At what biaxial strain in the (010) plane does the volume per atom of GeSnTe2 (Pmn2_1) reach 33.0 Å³, within 0.1 Å³? Calculations with optB88-vdW in CP2K answer this. The choice of setting is limited to -0.8, 0, +0.8 and +1.6 %.

At 0 %, the result is 32.6 Å³.

The result is too low, and stretching a crystal usually gives it more volume. So +1.6 % is the next setting. It yields 33.4 Å³.

By a linear estimate, the target lies at about +0.80 %. The closest available setting is +0.8 %, and it gives 33.0 Å³.

Close enough to the target of 33.0 Å³. The search ends after three runs.